The aim is to find, among 11 crystals that contain germanium, one with a maximum zone-centre phonon frequency without LO shift of 701 cm⁻¹ to within 20 cm⁻¹. Candidates are calculated one after another using MACE-MPA-0 in MACE.

Each candidate's mean atomic mass, known beforehand, is given in the following table.

| candidate | structure | mean atomic mass (u) |
|---|---|---|
| InGeB4 | Pmmm | 38.45 |
| Si2GeSnC2 | P3m1 | 45.26 |
| GeSiC2 | P3m1 | 31.18 |
| Si5Ge4C | Imm2 | 44.30 |
| MgZn4GeO6 | P3m1 | 37.87 |
| CuAgGeSe3 | Cm | 80.16 |
| HfNiGe5 | P4/mmm | 85.76 |
| RuWGe2 | Heusler | 107.54 |
| MgGeP2 | I-42d | 39.72 |
| CuAgGeO3 | Pmm2 | 48.67 |
| Ge3Sn4Pb | Pm | 112.49 |

Earlier results for crystals that contain germanium show that those with a higher mean atomic mass mostly have a lower maximum zone-centre phonon frequency without LO shift, and this guides the choice. As a starting point, Si2GeSnC2 is calculated, giving a maximum zone-centre phonon frequency without LO shift of 726 cm⁻¹. The value is above the target. Moving to a higher mean atomic mass, the search turns to CuAgGeSe3 (80.16 u), which gives 244 cm⁻¹. A linear estimate puts the target at a mean atomic mass of about 47.07 u. Of the remaining crystals, CuAgGeO3 is nearest, at 48.67 u, and it yields 703 cm⁻¹. Since its value falls within the tolerance, this crystal is the one sought.